This page records a search for the pressure that brings the volume per atom of B4AsP2N (Amm2) to 10.567 Å³ (tolerance 0.030 Å³), using GFN1-xTB as implemented in tblite 0.8.0. Results can be obtained at 0, 4, 8 and 12 GPa, but not at intermediate or further settings.

A first calculation at 0 GPa gives a value of 10.761 Å³. So far the value is too high. It is known that pressure lowers the volume per atom. The search therefore continues with 8 GPa, and the result is 10.356 Å³.

From a linear estimate based on the last two runs, about 3.8 GPa is expected to give the target. The calculation is therefore run at 4 GPa and returns 10.550 Å³. This result is close enough to the target, within the stated tolerance, and the search ends at this point.